The question is which of 9 crystals of two elements has a minimum direct gap of 1.2 eV, within 0.2 eV. The minimum direct gap is calculated for one candidate at a time with PBE0 in PySCF. The calculations were done on structures that had previously been relaxed with PBE.

The candidates are listed with their known mean atomic mass.

| candidate | mean atomic mass (u) |
|---|---|
| InN (NiAs type) | 64.41 |
| GeSn (wurtzite) | 95.67 |
| TiO2 (Fd-3m) | 26.62 |
| Si3Sn (P-4m2) | 50.74 |
| SiGe (wurtzite) | 50.36 |
| AlSb (wurtzite) | 74.37 |
| Si2Sn (P3m1) | 58.29 |
| SiGe (Pnma) | 50.36 |
| KCl (rock salt) | 37.27 |

Earlier results for crystals of two elements show that those with a higher mean atomic mass mostly have a smaller minimum direct gap. This was used to guide the choice of candidates. The search is started with SiGe (Pnma). Its minimum direct gap is found to be 1.5 eV. The result is above the target. Si3Sn, whose mean atomic mass is higher (50.74 u), is calculated next, and 1.8 eV is obtained. The result for Si3Sn moved away from the target, against the rule of thumb, so the mean atomic mass is not all that counts. The search is continued. Since the value is too high, a higher mean atomic mass is looked for. Si2Sn (58.29 u) is chosen and gives 1.2 eV. This crystal is therefore the one that was sought, and the search ends after three runs.